Among 12 crystals of space group P1, we look for one whose band gap is 0.56 eV, allowing 0.10 eV. Each candidate's band gap is calculated in turn using LDA in GPAW 26.7.0. The calculations use crystal structures that had already been relaxed with another method, PBEsol. Each candidate's mean atomic mass is known already. These values are listed below.

| candidate | mean atomic mass (u) |
|---|---|
| SiO2 | 20.0 |
| Mg3Zn2CdO6 | 34.3 |
| Zn6As2PBr3 | 67.7 |
| Sn2Sb2Te5 | 124.3 |
| Pd5Pt3Se8 | 109.3 |
| Y2Sc2InN5 | 45.3 |
| Ni2PtRuSi2Ge2 | 76.9 |
| AlGaIn2N4 | 47.8 |
| Al3Ga3PN5 | 32.6 |
| ZnCu2SnSe3S | 72.5 |
| HfSnSe3S | 94.4 |
| BaSrCd2As4O14 | 44.2 |

To decide which candidate to try, we rely on earlier results for crystals of space group P1, in which those with a higher mean atomic mass mostly have a smaller band gap.

We start with Al3Ga3PN5 and obtain a band gap of 1.71 eV.

The value is too high. A higher mean atomic mass should help, so we take AlGaIn2N4, whose mean atomic mass is 47.8 u, and obtain 0.59 eV.

This crystal satisfies the target of 0.56 eV, which ends the search.